# Searching crystals of four elements for a target formation energy

The task is to find, among 13 crystals of four elements, a crystal with a formation energy of -1.1658 eV/atom, to within 0.1000 eV/atom, calculating one candidate at a time with mBEEF in VASP.

The earlier calculations give us the volume per atom of every candidate, as the table shows:

```
candidate,volume per atom (Å³)
La2MgHfO6 (R3),13.02
HfAlIrRu (F-43m),14.84
LiGaSnS4 (I-4),23.97
LaYSc2O6 (P4/mmm),13.13
BaTa2PbO6 (P4/mmm),13.48
ZrHf2VN4 (P3m1),10.81
MgCd2HgS4 (I-42m),25.02
MgZrTiO5 (Cmc2_1),12.36
MgHfAl2O6 (R3),9.64
TiNbAlC (P-3m1),14.01
ZnAlPS (R3m),20.17
HfZnCu2Se4 (I-4),23.12
Cs8TeSeS2 (C2/m),51.44
```

So, going by earlier results for crystals of four elements, a larger volume per atom mostly means a higher formation energy, and that is how the candidate is chosen.

1. We start with MgZrTiO5, and its formation energy comes out as -3.4226 eV/atom.
2. The value is too low. The next choice is therefore MgCd2HgS4, which has a larger volume per atom of 25.02 Å³, and its result is -0.8243 eV/atom.
3. A straight line through the last two results puts the target at a volume per atom of about 23.36 Å³. Among the candidates left, HfZnCu2Se4 comes nearest with 23.12 Å³, and it gives -0.6676 eV/atom.
4. That went the wrong way: HfZnCu2Se4 takes us further from the target, which shows the volume per atom alone doesn't decide it. We keep going. We're above the target, so we pick ZnAlPS, whose volume per atom of 20.17 Å³ is smaller. That gives -0.8424 eV/atom.
5. Drawing a straight line through the last two points, the target should sit near a volume per atom of 14.71 Å³. The closest remaining candidate is HfAlIrRu, at 14.84 Å³, which gives -1.1011 eV/atom.

That settles it: this crystal is the one we were looking for.